The aim is to find which of 12 crystals of space group Pm that contain nitrogen has a maximum zone-centre phonon frequency without LO shift of 956.2 cm⁻¹, to within 10.0 cm⁻¹. The maximum zone-centre phonon frequency without LO shift is calculated for one candidate at a time with PET-MAD-S 1.6 in UPET.

Previously calculated values of the mean nearest-neighbour distance are as follows for each candidate.

```
candidate,mean nearest-neighbour distance (Å)
HfGe5N8,1.8449
HfSi2Ge3N8,1.7873
Al2Ga2PN3,1.9825
Al2InSbN4,1.9532
Hf2Ti3Mo3N8,2.1064
Cu2SeC2SN2,1.4914
Hf3Ge3N8,1.8964
Si2Ge3SnN8,1.7976
TiSi2Ge3N8,1.7800
YAlGa2N4,1.9411
ZrSi2Ge3N8,1.7897
Lu4AlGaIn4N10,2.2656
```

The choice is guided by earlier results for crystals of space group Pm that contain nitrogen: in these, the maximum zone-centre phonon frequency without LO shift is mostly lower where the mean nearest-neighbour distance is larger. Starting with Lu4AlGaIn4N10, the result is 621.5 cm⁻¹. As the result is too low, the search moves to a smaller mean nearest-neighbour distance, choosing Hf2Ti3Mo3N8 (2.1064 Å). This gives 667.1 cm⁻¹. The value is below the target. The next candidate has a smaller mean nearest-neighbour distance: Al2InSbN4, at 1.9532 Å, which gives 750.9 cm⁻¹. The last two results, joined by a straight line, reach the target at a mean nearest-neighbour distance of approximately 1.5779 Å. The next candidate is therefore Cu2SeC2SN2 (1.4914 Å), giving 2079.9 cm⁻¹. On a linear estimate, the target corresponds to a mean nearest-neighbour distance near 1.8819 Å. Among the remaining crystals Hf3Ge3N8 is closest, at 1.8964 Å, and its result is 905.2 cm⁻¹. A straight line through the last two results puts the target at a mean nearest-neighbour distance of about 1.8788 Å. Of the candidates left, HfGe5N8 comes nearest (1.8449 Å), and it gives 956.3 cm⁻¹. This crystal is therefore the one that was looked for, and no further candidates need checking.